Calculations with GPAW at the PBEsol level were used to find the pressure for which the Fermi velocity of SrBi (Cmcm) lies within 0.030 ×10⁵ m/s of 4.478 ×10⁵ m/s. I could run the calculations only at the following settings: 0, 1.5, 3 and 6 GPa.

My first calculation was made at 6 GPa and gave 4.754 ×10⁵ m/s. Since the first result, taken at the outermost setting, was too high, only one direction was left to explore. The next run used 3 GPa and returned 4.477 ×10⁵ m/s.

The result meets the target of 4.478 ×10⁵ m/s within the tolerance, which ended the search after two runs. Interpolating between the runs, exactly 4.478 ×10⁵ m/s would be reached at about 3.01 GPa.